The strain along the line at right angles to a shortest lattice vector under uniaxial stress at which GaTe (single layer) reaches a target electron affinity

We want to find the strain along the line at right angles to a shortest lattice vector under uniaxial stress at which the electron affinity of GaTe (single layer) reaches 3.84 eV, within 0.01 eV. To answer this, we run calculations with PBE+D3(BJ) in VASP. Our runs are limited to the settings 0, +1, +2 and +3 %.

We start at 0 % and obtain 3.80 eV. I start at one end of the range, and the result falls short. This leaves settings on one side only. With +1 %, the value becomes 3.84 eV. The result falls within the tolerance, so no further run is needed.